At which biaxial strain in the (001) plane does the volume per atom of Cu (fcc) come to 11.26 Å³? We accept results within 0.01 Å³. The calculations use r2SCAN in the unnamed code. The runs are limited to -2.4, -1.6, -0.8 and 0 %.

The first run is at −0.8 %. It gives 11.40 Å³. The result was too high, so the setting had to change. From physics, stretching a crystal usually gives it more volume. This points to −1.6 %, which gave 11.33 Å³. A straight line through the last two runs reaches the target at about −2.40 %. The nearest setting we can use is −2.4 %. It gives 11.26 Å³. This result is within the tolerance. The search took three runs in total.